### Screening crystals that contain titanium by density

12 crystals that contain titanium are candidates. Target density: 6.450 g/cm³, within 0.200 g/cm³. Each is calculated in turn with SevenNet-0 in SevenNet.

Mean atomic mass is known for all candidates and listed here:

```
candidate           mean atomic mass (u)
SrTiCuO4 (I4mm)                     37.6
CaTiSnPbO6 (F-43m)                  51.0
BaNaTi2O6 (P4/mmm)                  35.2
TiSO5 (Pnma)                        22.8
HfTi2SnO8 (Imm2)                    43.4
Ti2Ta2Nb2C3 (C2/m)                  75.5
TiVO4 (P2_1/c)                      27.1
Ti2V2WMo (C2/m)                     79.6
Ti2SnPbS6 (P4/mmm)                  61.4
KLaTiO4 (P4/nmm)                    41.4
ZrHf2TiSi4 (Pm)                     76.1
Sr2TiPbO6 (Fm-3m)                   52.6
```

Earlier results for crystals that contain titanium show that those with a higher mean atomic mass mostly have a higher density. This guides the choice.

1. The first candidate, TiVO4, gives 4.260 g/cm³.
2. The result is too low, so CaTiSnPbO6 follows, its mean atomic mass higher at 51.0 u. Result 6.532 g/cm³.

This crystal lies within tolerance of the target, and the search is complete.